Mean nearest-neighbour distance among crystals with the cubic perovskite structure

Among 11 crystals with the cubic perovskite structure, the target is a mean nearest-neighbour distance of 2.2637 Å to within 0.0500 Å. Calculations use SevenNet-0+D3(BJ) in SevenNet and treat one candidate at a time.

The mean atomic mass of each candidate is already known and listed below.

```
candidate  mean atomic mass (u)
PbGeO3                     65.6
BaLiF3                     40.3
KTaO3                      53.6
SrZrO3                     45.4
LaInO3                     60.3
NaTaO3                     50.4
BaHfS3                     82.4
YAlO3                      32.8
CsSnI3                    126.5
CaTiO3                     27.2
CsSrI3                    120.2
```

Among crystals with the cubic perovskite structure, a higher mean atomic mass has mostly gone with a larger mean nearest-neighbour distance in earlier results, and the search uses this as a guide.

Candidate 1, BaHfS3, yields 2.6882 Å. To bring the value down, KTaO3 is chosen for its lower mean atomic mass of 53.6 u. It yields 2.1707 Å. The last two results, on a straight line, place the target near a mean atomic mass of 58.8 u. We take LaInO3, the closest of the rest at 60.3 u, and obtain 2.2469 Å. This crystal fits the requirement within the tolerance, which completes the search after three runs.